## Control of pressure in Hf (bcc) by volume per atom

We determine, with RPBE calculations in the unnamed plane-wave code, the volume per atom that brings the pressure of Hf (bcc) to 0.1 GPa within 0.5 GPa. The available settings are limited to 22.095, 23.015, 23.936 and 24.857 Å³.

A first calculation at 22.095 Å³ gives 4.1 GPa. Given that a smaller volume means a higher pressure and that the present value is too high, the next run uses 23.015 Å³. Its result is 0.0 GPa. This meets the target of 0.1 GPa within the tolerance, and no further runs are needed. An exact value of 0.1 GPa corresponds, by interpolation between the runs, to about 22.993 Å³.